Using PBEsol in the unnamed plane-wave code, we search for the share of Mo replaced by Cr at which the formation energy of WMoN2 (R3) equals -0.527 eV/atom within 0.001 eV/atom. You can only run the calculation at the following settings: 0, 33.3, 66.7 and 100 %.

The first run, at 66.7 %, gives -0.506 eV/atom. The value lies above the target, and one run alone does not show the direction. So we also calculate at 0 % and get -0.501 eV/atom. Going this way made things worse. On the other side, at 100 %, the result is -0.528 eV/atom. That is close enough to the target of -0.527 eV/atom, and we stop after three runs.